Target: a density of 4.160 g/cm³ for TiCr2S4 (C2/m), within 0.004 g/cm³. The strain along [001] under uniaxial stress is varied. Runs use PBEsol in the unnamed plane-wave code. Runs are available only at -2, -1, 0, +1 and +2 %.

The search starts at +1 %. The result is 4.141 g/cm³. The value so far is too low. Since stretching a crystal usually lowers its density, the next setting is 0 %. It gives 4.161 g/cm³. This is within the tolerance. The search ends.